# Searching crystals that contain caesium for one with a wanted formation energy

Finding which of the 8 crystals that contain caesium has a formation energy of -1.63 eV/atom, within 0.07 eV/atom, meant calculating the candidates one after the other, which I did with SevenNet-l3i5 in SevenNet. The following table gives the volume per atom of all the candidates, as found in earlier calculations.

```
candidate,volume per atom (Å³)
CsAuI3 (I4/mmm),44.35
Cs2HfI3Br3 (R3m),43.82
CsBrF6 (R-3),18.85
Cs3AlF6 (Fm-3m),20.93
Cs2CuF4 (I4/mmm),19.84
CsKSn2I6 (P4/mmm),49.18
CsAlSiO4 (Pnc2),17.13
Cs4NbPtF12 (P-3m1),21.86
```

Since earlier results for crystals that contain caesium show that a larger volume per atom mostly comes with a higher formation energy, I let this guide the choice. My first choice was CsAlSiO4, and its formation energy turned out to be -2.71 eV/atom. This was too low, which called for a larger volume per atom. I chose CsAuI3 at 44.35 Å³, and the result was -0.84 eV/atom. To bring the value down, the next candidate needed a smaller volume per atom, so I took Cs4NbPtF12 (21.86 Å³), which gave -2.67 eV/atom. Since the result was below the target, I moved to Cs2HfI3Br3, with a larger volume per atom of 43.82 Å³, and got -1.59 eV/atom. That makes this crystal the one being looked for, and the search stops here.